To find the strain along a shortest lattice vector under uniaxial stress that brings the minimum direct gap of WTe2 (single layer) to 1.275 eV (within 0.020 eV), I ran a series of SCAN calculations in GPAW. Runs are only possible at -3, -1.5, 0, +1.5 and +3 %, so I'll stick to those.

First I tried 0 %. That gives 1.201 eV. That falls short of the target. With only one run the direction is unknown, so I checked +3 %, which gives 1.056 eV.

A straight line through the last two runs reaches the target at about −1.5 %. The nearest setting I can use is −1.5 %, which gives 1.280 eV. Since this is within the tolerance, I ended the search here.